Sought among 11 crystals that contain vanadium: a density of 12.0 g/cm³, within 0.3 g/cm³. Candidates are calculated one at a time with vdW-DF-cx in VASP. Known mean atomic mass of each candidate:

| candidate | mean atomic mass (u) |
|---|---|
| VN (P-62m) | 32.47 |
| Nb2V3WC3 (R3) | 62.06 |
| NbV3W2C3 (R3) | 72.16 |
| VPt2 (Immm) | 147.03 |
| VN (WC type) | 32.47 |
| V2CoNi2Si4 (P3m1) | 43.39 |
| VWC (P3m1) | 82.26 |
| HfNbV2N4 (P-6m2) | 53.66 |
| VCo2Si (Heusler) | 49.22 |
| VGaPb2O6 (P4/mmm) | 63.11 |
| VB2 (P6/mmm) | 24.19 |

Previous results for crystals that contain vanadium mostly pair a higher mean atomic mass with a higher density, and candidates are chosen accordingly.

NbV3W2C3 first. Its density comes out as 10.2 g/cm³.

Since the result falls short, the next pick has a higher mean atomic mass: VWC at 82.26 u, yielding 11.9 g/cm³.

This crystal is the one looked for, and the search ends here.